This section determines the share of Mo replaced by W at which the density of Mo (bcc) reaches 19.622 g/cm³, within 0.500 g/cm³, using PBEsol calculations in the unnamed code. Runs can be carried out at 0, 25, 50, 75 and 100 %, and at no other setting.

The opening run is made at 50 % and gives 14.975 g/cm³.

The value is below the target, but one result cannot show how the setting should change. A second run at 0 % gives 10.396 g/cm³.

Because the previous step led away from the target, the setting is changed to 75 %, on the opposite side. The result is 17.227 g/cm³.

The last step did not go far enough, so 100 % follows, with a result of 19.462 g/cm³.

This satisfies the tolerance, which concludes the search.